## Setting the volume per atom of TiSi (Pnma) through the pressure

We search for the pressure that brings the volume per atom of TiSi (Pnma) to 14.694 Å³ ± 0.030 Å³. All runs use PET-OMat-S in UPET 0.3.1. Calculations can be done at 0, 2.5, 5 and 7.5 GPa only.

A first calculation at 0 GPa yields 14.949 Å³.

The value so far is too high. Since pressure lowers the volume per atom, the next setting is 2.5 GPa. It gives 14.699 Å³. This is within the tolerance, so the search ends.